Crystals that contain gallium: which one has the wanted density of states near the Fermi level

The question is which of 9 crystals that contain gallium has a density of states near the Fermi level of 0.126 states/eV per atom, within 0.008 states/eV per atom. The density of states near the Fermi level is calculated with r2SCAN in VASP, one candidate at a time. The structures used here come from an earlier relaxation with r2SCAN+rVV10. The mean atomic masses of all candidates are known in advance. They are shown below.

| candidate | mean atomic mass (u) |
|---|---|
| AlGa2SbN2 (P3m1) | 52.70 |
| Ga2TeI2O (Pmm2) | 89.47 |
| Ga2Ge2Te5 (P-3m1) | 102.52 |
| GaBSbAs (R3m) | 69.30 |
| Ga2Ge2S5 (P-3m1) | 49.45 |
| Ga4SbN3 (P3m1) | 55.33 |
| Ga2TeSe2 (R3m) | 85.00 |
| GaBSb2 (Aem2) | 81.01 |
| GaBBiAs (R3m) | 91.11 |

Earlier results for crystals that contain gallium show a trend. Those with a higher mean atomic mass mostly have a higher density of states near the Fermi level. This trend guides the choice of candidates.

1. The search starts with GaBBiAs. The result is 0.350 states/eV per atom.
2. The last result is too high. A lower mean atomic mass should help, so Ga2Ge2S5 (49.45 u) is calculated. It gives 0.096 states/eV per atom.
3. The linear estimate for the mean atomic mass is about 54.37 u. Of the remaining crystals, Ga4SbN3 is closest, at 55.33 u. The value is 0.125 states/eV per atom.

This crystal meets the target. No further candidates were checked.